Which of 10 crystals that contain silicon has an estimated Vickers hardness of 7.09 GPa, within 0.80 GPa? The estimated Vickers hardness is calculated for one candidate at a time with PET-OMat-S in UPET. From earlier calculations, the candidates have the following mean nearest-neighbour distances.

```
candidate  structure  mean nearest-neighbour distance (Å)
Si3Sn5         P-43m                               2.6757
Si4SnC5          R3m                               1.9102
Si3N4         P6_3/m                               1.7442
SiGe4Sn         Imm2                               2.5127
Si4Sn           C2/m                               2.4026
Si2GeC3       P6_3mc                               1.9049
Si3GeSn2        Imm2                               2.5241
Si5C3          P-43m                               1.9983
SiC3           P-4m2                               1.6992
Si7Ge5            Cm                               2.3924
```

Candidates are selected according to a trend among crystals that contain silicon: earlier results show that a larger mean nearest-neighbour distance mostly goes with a lower estimated Vickers hardness.

1. For Si3Sn5, the first candidate, the estimated Vickers hardness comes out as 4.61 GPa.
2. Since the value is too low, Si3GeSn2 follows, with its smaller mean nearest-neighbour distance of 2.5241 Å. The result is 4.35 GPa.
3. Si3GeSn2 moves the result away from the target, so more than mean nearest-neighbour distance matters. Since the value is too low, Si4Sn follows, with its smaller mean nearest-neighbour distance of 2.4026 Å. The result is 6.73 GPa.

This crystal meets the criterion, and the search concludes after three runs.